Calculations with PET-OMat-S+D3(BJ) in UPET 0.3.1 were used to find the biaxial strain in the (0001) plane at which Ag3SbS3 (R3c) has an in-plane stress of 0.476 GPa, within 0.050 GPa. Runs can be performed at -2.4, -1.2, +1.2 and +2.4 %, and at no other setting.

The starting point was -1.2 %, which gave -0.244 GPa.

So far the result is too low. It is known that more stretching needs more tensile stress. The search therefore moves to +2.4 %. There the value is 0.450 GPa.

This lies within the tolerance of the target value. No further runs are needed.